For NiCu2Ag (R3m), the mean nearest-neighbour distance depends on the strain along [0001] under uniaxial stress. The aim is to find the setting that gives 2.5646 Å within a tolerance of 0.0010 Å, and PBE calculations in VASP 6.6.1 are used for this. Calculations can be carried out at the following settings only: -2, -1, 0, +1 and +2 %.

First, the calculation is carried out at -2 %. The result is 2.5442 Å. The next setting is fixed by the observation that stretching a crystal usually moves its atoms apart. As the present value is too low, the run is made at -1 %. It gives 2.5508 Å. A straight-line estimate from the last two runs gives approximately +1.1 %. The nearest possible setting, +1 %, is taken, and a value of 2.5644 Å results. The required value, 2.5646 Å, is reproduced within the tolerance, and the search is concluded.